We now seek, among 10 tin-doped crystals, a crystal with a change in volume per atom of -0.9 %, allowing 0.1 %. The change in volume per atom is obtained with r2SCAN+D3(BJ) in VASP 6.6.1 for one candidate after another. Previous calculations provide the distance to the site's neighbours for all candidates. They are shown in the table that follows.

| candidate | crystal structure | defect | mean distance to neighbours (Å) |
|---|---|---|---|
| GaBP2 | R3m | Sn-doped, cell of 28 atoms | 2.4164 |
| GaSe | P-6m2 | Sn-doped, cell of 32 atoms | 2.6710 |
| TiSe2 | CdI2 type | Sn-doped, cell of 27 atoms | 2.6715 |
| SiS2 | P2_1/c | Sn-doped, cell of 36 atoms | 2.3963 |
| BiBr3 | C2/m | Sn-doped, cell of 32 atoms | 2.7924 |
| ZrTiTeSe3 | Pm | Sn-doped, cell of 24 atoms | 2.7592 |
| BiI | C2/m | Sn-doped, cell of 24 atoms | 2.9714 |
| HfTe2 | CdI2 type | Sn-doped, cell of 27 atoms | 2.9748 |
| WMoTe2SeS | Cm | Sn-doped, cell of 24 atoms | 2.7893 |
| InSiTe3 | P-31m | Sn-doped, cell of 30 atoms | 3.0698 |

The choice is guided by what earlier results show for tin-doped crystals: a larger distance to the site's neighbours usually comes with a smaller change in volume per atom.

First we calculate Sn-doped SiS2, which gives 2.3 %.

Too high. Following the rule of thumb, we choose Sn-doped BiBr3, whose distance to the site's neighbours of 2.7924 Å is larger, and find -0.9 %.

Its result lies within the tolerance of the target, so this is the crystal sought, found after two runs.